For Al2GaInN4 (I-4), the question is at which pressure the band gap reaches 3.51 eV, within 0.02 eV. Calculations with G0W0@PBE in VASP answer it one run at a time. Before these calculations, each structure was relaxed with another method, PBEsol. The calculations can only be carried out at a fixed set of settings, namely 0, 2.5, 5, 7.5 and 10 GPa.

The search opens at 0 GPa, with a result of 3.28 eV. The first run already used a setting at one end of the available range, and its result came out too low. That leaves only settings on one side to try, so the next run uses 2.5 GPa. It gives 3.38 eV. If the result changed in a straight line, the target would lie at about 5.7 GPa. The run at 5 GPa, the nearest available setting, gives 3.48 eV. Continuing in the same direction, to 7.5 GPa, gives 3.57 eV, since the previous step had not gone far enough. Here the search comes up empty. The results for 5 GPa and 7.5 GPa lie on either side of 3.51 eV, and there is no setting between them to try. Neither is within the tolerance, though 5 GPa is the closer one, with 3.48 eV. Joining the two results with a straight line gives an estimate of about 5.8 GPa.

The following table gathers the runs from the account above, from first to last.

| pressure (GPa) | band gap (eV) |
|---|---|
| 0 | 3.28 |
| 2.5 | 3.38 |
| 5 | 3.48 |
| 7.5 | 3.57 |